Finding the biaxial strain in the (110) plane that gives BaCaNb2O6 (P4/mmm) a chosen volume per atom

This entry seeks the biaxial strain in the (110) plane at which BaCaNb2O6 (P4/mmm) has a volume per atom of 13.301 Å³. A deviation of 0.020 Å³ is accepted. The runs use PBEsol in VASP 6.6.1. The permitted settings are -1.5, -0.75, 0, +0.75 and +1.5 %. Runs at other settings are not possible.

The first run, at 0 %, gives 13.099 Å³.

The result up to now is too low. The relevant fact is that stretching a crystal usually gives it more volume. This points toward +0.75 %. At +0.75 % the value is 13.203 Å³.

By a linear estimate, the target lies near +1.46 %. The next run uses +1.5 %, which is nearest. It gives 13.310 Å³.

This value counts as a match for the target of 13.301 Å³. The search ends here.